# Which share of Ge replaced by Sn gives ZnGeO3 (Ibam) the wanted formation energy

To find the share of Ge replaced by Sn that gives ZnGeO3 (Ibam) a formation energy of -1.608 eV/atom within 0.010 eV/atom, I ran MACE-MPA-0 calculations in MACE. Settings other than 0, 25, 50, 75 and 100 % cannot be run.

Starting at 0 % gives -1.702 eV/atom.
With the first run at the limit of the range giving a value that was too low, every remaining setting lies on one side of it. Next in line was 25 %, which gave -1.647 eV/atom.
The last two runs give a linear estimate of about 43 %. The next run is at 50 %, the nearest setting, and gives -1.602 eV/atom.
This lies within the tolerance of the target, which ends the search.